**Finding the biaxial strain in the (0001) plane that gives ScInN2 (P3m1) a chosen band gap**

The question here is at which biaxial strain in the (0001) plane the band gap of ScInN2 (P3m1) comes within 0.007 eV of 2.030 eV. I answered it with G0W0@PBE calculations in VASP 6.6.1. Before the calculations, the crystal structures had been relaxed with PBEsol. I can only run the calculation at the following settings: -1.5, -0.75, 0, +0.75 and +1.5 %.

At 0 %, the first run gives 2.149 eV. Since the result is too high and one run cannot show the direction, I ran a second calculation at -1.5 %. The result is 2.176 eV. Wrong direction. On the other side, at +0.75 %, the result is 2.103 eV. The change went the right way but fell short. Going further, to +1.5 %, gives 2.027 eV. The result meets the target of 2.030 eV within the tolerance, so the search ends after four runs. An interpolation between the runs gives about +1.470 % for exactly 2.030 eV.